### Finding a crystal with the required bulk modulus among crystals of space group P-4m2

Problem: which of the 12 crystals of space group P-4m2 has a bulk modulus of 37 GPa, to within 2 GPa? The bulk modulus is calculated with r2SCAN in GPAW, one candidate at a time. From earlier calculations, the mean nearest-neighbour distances of the candidates are as follows.

| candidate | mean nearest-neighbour distance (Å) |
|---|---|
| GaInP2 | 2.433 |
| ZnCuS2 | 2.278 |
| GaAgTe2 | 2.685 |
| SiPb3 | 2.795 |
| ZnGeAs2 | 2.431 |
| HgZnTe2 | 2.704 |
| Li2Mg2BiAs | 2.764 |
| In2SbP | 2.651 |
| Ge3C | 2.168 |
| Si2GeSn | 2.477 |
| Ga2SbAs | 2.530 |
| ZnCdSe2 | 2.511 |

For crystals of space group P-4m2, earlier results show the bulk modulus is mostly lower where the mean nearest-neighbour distance is larger. That points the way.

1. The calculation for GaAgTe2, taken first, gives 47 GPa.
2. Too high, so Li2Mg2BiAs is tried next, with its larger mean nearest-neighbour distance of 2.764 Å. Result: 42 GPa.
3. The result is too high, so a crystal with a larger mean nearest-neighbour distance comes next: SiPb3, with a mean nearest-neighbour distance of 2.795 Å. It gives 37 GPa.

The result agrees with the target of 37 GPa within the tolerance, so this is the crystal sought.